Screening crystals that contain cadmium for a target minimum direct gap

This search aimed to find, among 8 crystals that contain cadmium, one whose minimum direct gap came within 0.05 eV of 2.57 eV. Each candidate was calculated in turn with PBEsol using VASP.

The table below gives the mean atomic mass of every candidate, which was known beforehand.

\begin{tabular}{lr}
\hline
candidate & mean atomic mass (u) \\
\hline
Mg2Cd3Te5 (I-4m2) & 102.4 \\
Mg6CdO7 (R-3m) & 26.4 \\
Cd2HgSeS2 (Imm2) & 94.8 \\
CdPO3 (R3) & 38.3 \\
Mg3CdTe4 (P-4m2) & 87.0 \\
CdPb5Se6 (C2/m) & 135.2 \\
MgZn3CdS5 (R3m) & 49.3 \\
MgCd5SeS5 (P3m1) & 68.8 \\
\hline
\end{tabular}

Among crystals that contain cadmium, earlier results had shown that a higher mean atomic mass was mostly accompanied by a smaller minimum direct gap. I used this to choose the next candidate.

Starting with Mg2Cd3Te5, the minimum direct gap was found to be 1.25 eV.

The result was too low. A candidate with a lower mean atomic mass was therefore chosen, Mg6CdO7 at 26.4 u, and it gave 2.55 eV.

This crystal met the target within the tolerance, which concluded the search after two runs.